## Finding a target maximum zone-centre phonon frequency without LO shift among crystals that contain indium

We look among 12 crystals that contain indium for one with a maximum zone-centre phonon frequency without LO shift of 285.57 cm⁻¹, within 20.00 cm⁻¹. The maximum zone-centre phonon frequency without LO shift is calculated with PET-OMat-S in UPET 0.3.1, one candidate after another.

We begin from the mean nearest-neighbour distance of the candidates, taken from earlier calculations and given in the table that follows.

```
candidate     structure  mean nearest-neighbour distance (Å)
Ga4InSb3P2          R3m                               2.5256
K2InCoF6          Fm-3m                               2.2809
Sc2InBN4           P3m1                               1.9160
Cs2YInBrCl5        I4mm                               2.9262
Zr2GaInN4          Cmmm                               2.2645
La3In        Cu3Au type                               3.5875
YInP2              R-3m                               2.7911
AlIn7Sb5As3        P3m1                               2.7384
Al2Ga2InSb5         R3m                               2.7087
InAs          NiAs type                               2.8922
In2Ni2Au           P3m1                               2.6021
Na6InAuS4           R-3                               2.6376
```

The search is guided by a trend seen in earlier results for crystals that contain indium, namely that those with a larger mean nearest-neighbour distance mostly have a lower maximum zone-centre phonon frequency without LO shift.

Starting with Al2Ga2InSb5, we obtain a maximum zone-centre phonon frequency without LO shift of 309.97 cm⁻¹. Too high. Following the rule of thumb, we move to a larger mean nearest-neighbour distance and calculate YInP2 (2.7911 Å), which gives 272.08 cm⁻¹. This is close enough to the target of 285.57 cm⁻¹, so this is the crystal we set out to find.